For WMoS4 (P-6m2) I look for the biaxial strain in the (0001) plane that brings the band gap to 0.557 eV within 0.010 eV. The runs are LDA calculations done in Elk. The structures used here had been relaxed beforehand with PBE+D3(BJ), not with the method of the calculations themselves. Calculations can be done at -2, -1, 0, +1 and +2 % and at no other settings.

At +1 % the result is 0.716 eV.

This lies too high, but from one point I cannot tell which way the setting should move. A second run at -1 % gives 0.752 eV.

That moved away from the target. I go to the other side, to +2 %, and get 0.558 eV.

This is within the tolerance, so I stop here.